Picking a crystal by its elastic constant C33 among crystals that contain fluorine

Here's the question. We have 8 crystals that contain fluorine. Which one has an elastic constant C33 of 146 GPa, within 3 GPa? We calculate the elastic constant C33 with optB88-vdW in SIESTA, one candidate at a time. We already know the mean nearest-neighbour distance of each candidate from earlier calculations. Here they are.

| candidate | structure | mean nearest-neighbour distance (Å) |
|---|---|---|
| CaCdPF | P4/nmm | 2.556 |
| SrPbF4 | R-3m | 2.513 |
| Sr2NF | R-3m | 2.621 |
| BaSrF4 | R-3m | 2.534 |
| InF3 | R-3c | 2.109 |
| CdPbPF | P4/nmm | 2.661 |
| AlF3 | R-3c | 1.832 |
| GaF3 | R-3c | 1.927 |

Earlier results for crystals that contain fluorine show a pattern. Those with a larger mean nearest-neighbour distance mostly have a lower elastic constant C33. We use that to pick the next candidate.

For CaCdPF, the elastic constant C33 is 83 GPa. That's our starting point. Too low. So next we want a smaller mean nearest-neighbour distance. That's GaF3, at 1.927 Å. It gives 148 GPa. That is within the tolerance of the target. So we have found it, after two runs.